Crystals that contain indium: selection by formation energy

Target: a formation energy of −0.61 eV/atom, within 0.08 eV/atom, among 11 crystals that contain indium. Each candidate is calculated separately with MACE-MPA-0 in MACE. For each candidate, the volume per atom from earlier calculations is as follows.

```
candidate     structure  volume per atom (Å³)
ScAlIn2N4          P2/m                11.527
InCdS2Cl           P2/m                25.130
CaIn2Si2           P4mm                28.375
InAg          CsCl type                21.260
Ga3InN4            P3m1                12.669
InAg2              R-3m                20.165
Al3In3As4P2        C222                25.308
Li7InO4            Pmmm                11.559
GaInSiO4           C2/m                14.835
ZnAl2In2CdO8       Imm2                12.045
GaInSb2          Pmn2_1                32.803
```

Trend for crystals that contain indium from earlier results: larger volume per atom, mostly higher formation energy. The search follows this trend. Starting with ZnAl2In2CdO8 gives −2.10 eV/atom. The result is too low. Al3In3As4P2, with a larger volume per atom of 25.308 Å³, follows and gives −0.37 eV/atom. Linear estimate from the last two points: target at a volume per atom of about 23.468 Å³. Closest remaining candidate: InCdS2Cl, at 25.130 Å³. Result: −0.59 eV/atom. This is within the tolerance of the target, so this crystal is the one sought.